### Screening of crystals of three elements by density

Task: among 11 crystals of three elements, find one with a density of 12.2 g/cm³ ± 0.3 g/cm³. Candidates are calculated one by one with MACE-MPA-0 in MACE. For every candidate the mean atomic mass is known beforehand. It is given below.

<table>
<tr><th>candidate</th><th>mean atomic mass (u)</th></tr>
<tr><td>Al4CO4 (Cmc2_1)</td><td>20</td></tr>
<tr><td>Ta3Si4Ge2 (Fmm2)</td><td>89</td></tr>
<tr><td>ZrSi2N4 (Pm)</td><td>29</td></tr>
<tr><td>Al3InSb4 (Pmm2)</td><td>85</td></tr>
<tr><td>TiAlRh (P3m1)</td><td>59</td></tr>
<tr><td>Sc5InN6 (P-6m2)</td><td>35</td></tr>
<tr><td>Ti2CrN3 (C2/m)</td><td>32</td></tr>
<tr><td>HfWC2 (P4/mmm)</td><td>97</td></tr>
<tr><td>GaInP2 (Pmn2_1)</td><td>62</td></tr>
<tr><td>Fe2TeSe (P-6m2)</td><td>80</td></tr>
<tr><td>TaAsS4 (Cmmm)</td><td>64</td></tr>
</table>

Among crystals of three elements, earlier results indicate that a higher mean atomic mass mostly goes with a higher density. The choice of candidates was guided by this. For Al4CO4, taken first, the density is found to be 2.7 g/cm³. Below target, hence a candidate with a higher mean atomic mass: Ta3Si4Ge2 (mean atomic mass 89 u) gives 9.7 g/cm³. Since the result is too low, HfWC2 follows, its mean atomic mass being higher at 97 u. It gives 14.1 g/cm³. Search closed without a match. From the results so far and the rule used to guide the search, the wanted crystal is expected to have a mean atomic mass between 89 u and 97 u, but none of the untried candidates falls in that range. The closest result was obtained for HfWC2, at 14.1 g/cm³. Runs made: three runs.